The task is to find the strain along a shortest lattice vector under uniaxial stress at which BiSbTeSe2 (single layer) has a film height of 7.09 Å, to within 0.01 Å. The calculations use PBEsol in the unnamed code. The runs were limited to 0, +1, +2 and +4 %, and any answer has to be chosen from among these settings.

At 0 %, the starting point, the result is 7.19 Å.

The search began at one boundary of the settings, where the value proved too high. Moving to the only side left, it tries +2 % and finds 7.13 Å.

From the last two runs, a linear estimate places the target at roughly +3.3 %. The next run is at +4 %, the closest available setting, and yields 7.08 Å.

The value is within the tolerance, which completes the search after three runs.